### Finding the shear strain between [010] and [100] that gives Ag3Au (Cmmm) a target mean nearest-neighbour distance

At what shear strain between [010] and [100] does the mean nearest-neighbour distance of Ag3Au (Cmmm) come to 2.864 Å, within 0.002 Å? To find out, we ran AM05 calculations in VASP at several settings. The settings open to us are 0, +1.2, +2.4 and +3.6 %, and no runs are possible in between.

The first run, at +2.4 %, gives 2.844 Å.

Because the result is too low and the trend is not yet known, a second calculation follows at 0 %, with 2.864 Å.

This meets the tolerance, and the search is finished.